Calculations with MEAM, run in LAMMPS, were used to find the thickness of a film with (11-20) faces that brings the mean nearest-neighbour distance of CoCu (WC type) to 2.4287 Å, allowing a deviation of 0.0009 Å. Calculations for this entry are available only at 4.9, 6.1, 7.4 and 8.6 Å.

The search begins at 4.9 Å, where the result is 2.4194 Å. The opening run sat at the end of the available range and fell short of the target. Only one direction is left to try, so 6.1 Å follows, with a result of 2.4271 Å.

The last step went the right way but not far enough, so the next run is at 7.4 Å, further on, and gives 2.4293 Å. This meets the target of 2.4287 Å within the tolerance, and the search is complete.